**A crystal with the wanted bulk modulus among crystals of space group R3m that contain phosphorus**

Using PBEsol in the unnamed plane-wave code, we calculate the bulk modulus of 13 crystals of space group R3m that contain phosphorus one by one until one reaches 135.7 GPa within 4.0 GPa.

For each candidate, the mean nearest-neighbour distance from earlier calculations is listed below.

| candidate | mean nearest-neighbour distance (Å) |
|---|---|
| InBPN | 1.809 |
| Al7Sb2As2P3 | 2.442 |
| In5Sb3P2 | 2.656 |
| B7Sb2As2P3 | 2.029 |
| Al2Ga3SbP4 | 2.382 |
| Al2BiP | 2.469 |
| Al3In2AsP4 | 2.404 |
| Cu3AgGe4P4S4 | 2.241 |
| Al5Sb3P2 | 2.486 |
| Ga5Sb3P2 | 2.470 |
| Cs4CdAsP | 3.086 |
| NbVPC | 2.196 |
| AlB3As2P2 | 2.065 |

Earlier results show that for crystals of space group R3m that contain phosphorus the mean nearest-neighbour distance and the bulk modulus mostly move in opposite directions: a larger mean nearest-neighbour distance, a lower bulk modulus. The choice follows this rule.

Al5Sb3P2 comes first and gives 62.7 GPa. The result is below the target, so the next candidate has a smaller mean nearest-neighbour distance. AlB3As2P2, at 2.065 Å, gives 120.8 GPa. The last two results, joined by a straight line, point to a mean nearest-neighbour distance near 1.957 Å. Among those left, B7Sb2As2P3 at 2.029 Å is closest, and it gives 136.9 GPa. The target of 135.7 GPa is met, and the search ends with this crystal.